The target is a density of 5.378 g/cm³ for Ti4AlInO2 (P-6m2), with a tolerance of 0.010 g/cm³. The setting to be varied is the biaxial strain in the (10-10) plane. All runs use PBE in VASP 6.6.1. The choice of setting is limited. A run can be made at -1.6, -0.8, 0, +0.8 and +1.6 % only.

The first run, at -1.6 %, gives 5.591 g/cm³. So far the result is too high. It is known that stretching a crystal usually lowers its density. The search therefore moves to -0.8 %. The value there is 5.545 g/cm³.

A straight line through the last two runs reaches the target at about +2.10 %. The nearest available setting is +1.6 %. It gives 5.383 g/cm³. That value falls within the tolerance, and the search stops here.